The goal is a maximum zone-centre phonon frequency without LO shift of 522 cm⁻¹, within 20 cm⁻¹. The candidates are 15 crystals that contain boron. We calculate them one after the other with PBE, using Quantum ESPRESSO. For each candidate, the bulk modulus is known from earlier work. Here are the values.

| candidate | structure | bulk modulus (GPa) |
|---|---|---|
| Al3BP4 | P-43m | 95.02 |
| BP | zinc blende | 161.75 |
| In2BAs2P | I-4m2 | 67.76 |
| BSb | zinc blende | 98.02 |
| AlBAs2 | P-4m2 | 88.86 |
| BN | zinc blende | 371.82 |
| Al3BAs2P2 | Pmm2 | 84.49 |
| InBP2 | P-4m2 | 92.55 |
| Al2BP2N | P3m1 | 113.28 |
| InB3P4 | P-43m | 116.39 |
| In3BP4 | P-43m | 74.12 |
| B4PN3 | Cm | 276.95 |
| AlB2SbP2 | P3m1 | 100.59 |
| B2PN | P3m1 | 213.82 |
| AlB2PN2 | P3m1 | 203.53 |

Earlier results for crystals that contain boron show a pattern. Those with a higher bulk modulus mostly have a higher maximum zone-centre phonon frequency without LO shift. This guides our choice.

First we calculate AlB2SbP2. Its maximum zone-centre phonon frequency without LO shift is 690 cm⁻¹.

This is too high. So we pick a crystal with a lower bulk modulus: In2BAs2P, with 67.76 GPa. It gives 538 cm⁻¹.

The search ends here, after two runs. This is the crystal we looked for.